Among 8 crystals that contain aluminium, the task is to identify a crystal whose minimum direct gap equals 1.198 eV within 0.100 eV. Each candidate in turn is calculated with HSE06 in VASP 6.6.1. The crystal structures used here had been relaxed beforehand with LDA.

Each candidate's mean atomic mass is known from the outset and is listed below.

```
candidate,structure,mean atomic mass (u)
Al2InSb2As,I-4m2,81.2
AlP,wurtzite,29.0
Li5AlTeN2,P4/mmm,24.1
Al5InSb6,P31m,81.7
AlGa4As5,R3m,68.0
ScAl3N4,P-43m,22.7
ScAlO3,R3c,24.0
YScAlN3,P3m1,33.8
```

Among crystals that contain aluminium, earlier results show that those with a higher mean atomic mass mostly have a smaller minimum direct gap. This trend guided the choice of candidates.

As a starting point, ScAl3N4 is calculated, giving a minimum direct gap of 4.980 eV.

As this is above the target, the next candidate is AlGa4As5, whose mean atomic mass of 68.0 u is higher. Its calculation yields 1.763 eV.

A linear estimate from the two most recent results places the target near a mean atomic mass of 76.0 u. Among the crystals left, Al2InSb2As, with 81.2 u, is closest and yields 1.165 eV.

With this result the search is complete: this crystal is the one that was looked for, and it took three runs to find it.